One at a time, 13 crystals of space group Cc are calculated with LDA in CP2K until one has a volume per atom of 14.9 Å³, within 0.5 Å³.

The candidates and their known mean atomic mass are as follows:

| candidate | mean atomic mass (u) |
|---|---|
| Ca2MgN2 | 26.49 |
| Al3GaP4 | 34.32 |
| Si3Ge3N8 | 29.59 |
| SiGe | 50.36 |
| TiGeN2O | 32.90 |
| BiSbTe3 | 142.71 |
| ZnSnSbP | 84.21 |
| Na4CuO3 | 25.44 |
| InCuSeS | 72.35 |
| Cu2SnS3 | 57.00 |
| BiSbN2O | 74.95 |
| MgZnSeS | 50.18 |
| Al3AsP2 | 36.30 |

For crystals of space group Cc, earlier results link a higher mean atomic mass to a larger volume per atom in most cases, which guides the choice of candidate.

For Cu2SnS3, the first candidate, the volume per atom is 19.0 Å³.

This is more than the target, which points toward a lower mean atomic mass. TiGeN2O, with 32.90 u, gives 14.9 Å³.

Being close enough to 14.9 Å³, this crystal ends the search.